## Volume per atom of Nb2VNi (Ama2) as a function of strain along [010] under uniaxial stress

To find the strain along [010] under uniaxial stress that gives Nb2VNi (Ama2) a volume per atom of 15.04 Å³ (within 0.01 Å³), we ran a series of PET-MAD-S 1.6 calculations in UPET. Keep in mind that the calculations are available at -1.6, -0.8, 0, +0.8 and +1.6 % and at no other settings.

We start at 0 %. This gives 15.07 Å³. At this point the result is too high. It is known that stretching a crystal usually gives it more volume. Following that, the next run uses −1.6 %, and the value there is 15.00 Å³. From a linear estimate through the last two points, the target should be reached at roughly −0.69 %. Running at the nearest setting, −0.8 %, gives 15.04 Å³. This is acceptably close to the target of 15.04 Å³, so the search is complete.